Finding the strain along [001] under uniaxial stress that gives NbVO4 (Cmmm) a set volume per atom

VASP calculations with PBEsol guide the search. The target is a volume per atom of 10.80 Å³ for NbVO4 (Cmmm), within 0.01 Å³. We vary the strain along [001] under uniaxial stress. The runs exist for 0, +0.75, +1.5 and +2.25 %, and for no other settings.

At 0 % the calculation gives 10.77 Å³. Physics points the way here: stretching a crystal usually gives it more volume. With the value too low, we pick +0.75 %. The result is 10.80 Å³. We are within the tolerance now, and the search stops after two runs.